We want to know at what pressure the volume per atom of TaNb3VN5 (R3m) comes to 9.920 Å³, give or take 0.010 Å³. To find out, we run PBEsol in Quantum ESPRESSO. Calculations are limited to this set: 0, 2, 4, 6 and 8 GPa.

The first setting is 2 GPa, which gives 10.037 Å³. The result so far is too high. Since pressure lowers the volume per atom, the next run uses 4 GPa, which gives 9.980 Å³.

The linear estimate from the last two runs is about 6.1 GPa. At 6 GPa, the nearest available setting, we get 9.924 Å³. This is within the tolerance of the target, so the search stops here.